# Searching crystals that contain lead for a chosen volume per atom

One by one, 11 crystals that contain lead are calculated with LDA in Quantum ESPRESSO 7.5, with the goal of finding a volume per atom of 15.03 Å³ within 0.70 Å³.

The following table gives the mean atomic mass, already available for all candidates.

```
candidate,structure,mean atomic mass (u)
BaHf2PbO6,P4/mmm,79.8
SiPbO3,cubic perovskite,56.7
AlCo2Pb2,P-3m1,111.8
Pb2SeS,R-3m,131.4
CaZrAl2Pb2,I4mm,99.9
Pb3SeS2,P-3m1,127.4
Ge2SnPb,P-4m2,117.8
PbI2,Pnma,153.7
Ba2ZrPbO6,I4/m,66.9
MgTi2PbO6,I4mm,42.3
GePbC2,P3m1,76.0
```

Earlier results give a useful pointer here: among crystals that contain lead, those with a higher mean atomic mass tend, in most cases, to have a larger volume per atom as well.

For AlCo2Pb2, the first candidate, the calculated volume per atom is 18.17 Å³. Since the value is too high, we move to a crystal with a lower mean atomic mass, namely CaZrAl2Pb2 at 99.9 u. Its result is 22.20 Å³. Against the guiding tendency, CaZrAl2Pb2 ends up further from the target, a reminder that the mean atomic mass is not all that counts. We carry on. As the value is too high, the next candidate should have a lower mean atomic mass. For Ba2ZrPbO6, with 66.9 u, the calculation gives 14.66 Å³. That crystal meets the target within the tolerance, so the search concludes here, having taken three runs.